Calculations at the PBEsol level with ABINIT were used to find the biaxial strain in the (110) plane for which the in-plane stress of ZnAg2SnS4 (I-42m) equals -0.769 GPa to within 0.200 GPa. The available settings are restricted to -1.5, -0.75, +0.75 and +1.5 %.

A first run at -1.5 % gave -1.544 GPa.

The value obtained so far was too low. Since more stretching needs more tensile stress, the search moved to -0.75 %, which gave -0.776 GPa.

The deviation from the target of -0.769 GPa is smaller than the tolerance, and the search was stopped at this point.